The search described here concerns the strain along [010] under uniaxial stress at which the volume per atom of Zr3GeO8 (Immm) attains 12.20 Å³, allowing a deviation of 0.02 Å³. It relies on calculations with PBE, run in VASP. The set of permitted settings comprises -2, -1, 0, +1 and +2 % and nothing beyond these.

An initial calculation at 0 % yields 12.26 Å³.

The result so far is too high. The relation that stretching a crystal usually gives it more volume determines the side on which the search continues, and the calculation at -2 % yields 12.08 Å³.

Drawing a straight line through the two most recent runs gives an estimate of about -0.7 %. Of the available settings, -1 % lies nearest, and the run there gives 12.17 Å³.

The search ends without a setting that meets the tolerance. The target of 12.20 Å³ falls between the values obtained for -1 % and 0 %, two neighbouring settings, and the nearer result is that of -1 %, namely 12.17 Å³. Interpolating linearly between them gives an estimate of about -0.7 %.